Adjustment of thickness of a film with (110) faces to reach a target band gap in AlN (zinc blende)

Calculations with PBE in Quantum ESPRESSO are used to find the thickness of a film with (110) faces at which the band gap of AlN (zinc blende) comes to 2.58 eV, to within 0.01 eV. Calculations are available only at 6.2, 9.3, 12.4 and 15.6 Å.

The search begins at 15.6 Å, where the result is 2.72 eV. A value that is too high at the very edge of the range leaves only one direction open. Accordingly, 9.3 Å is tried next, with a result of 2.58 eV. The run at 9.3 Å, giving 2.58 eV, satisfies the target. The search is complete after two runs.